# Finding the biaxial strain in the (111) plane that gives SiC (zinc blende) a specified volume per atom

For SiC (zinc blende), the biaxial strain in the (111) plane is sought at which the volume per atom equals 10.30 Å³ within a tolerance of 0.01 Å³. The calculations are done with EDIP in LAMMPS 22 Jul 2025. Runs are possible at -0.5, 0, +0.5 and +1 %, and at no intermediate or other setting.

The search begins at 0 %, where the result is 10.38 Å³.

The result so far is too high, and since stretching a crystal usually gives it more volume, the setting −0.5 % is the appropriate next step. It gives 10.30 Å³.

This lies within the tolerance of the target value, and no further runs are needed.